Which of 8 crystals with the rock-salt structure has a bulk modulus of 61 GPa, within 6 GPa? The bulk modulus is calculated for one candidate at a time, with revTPSS in VASP 6.6.1.

Table of volumes per atom, one per candidate, from earlier calculations:

```
candidate	volume per atom (Å³)
PbSe	28.979
ScN	11.505
InAs	22.704
PbTe	34.157
PbS	26.268
YAs	24.343
ZrN	12.029
ScBi	26.638
```

The search relies on earlier results for crystals with the rock-salt structure. In these, the bulk modulus is mostly lower where the volume per atom is larger.

Candidate 1 is ScN. The calculated bulk modulus is 207 GPa. The result is above the target. ScBi has a larger volume per atom (26.638 Å³) and is tried next. It gives 64 GPa. This is the crystal that was looked for. The search ends here.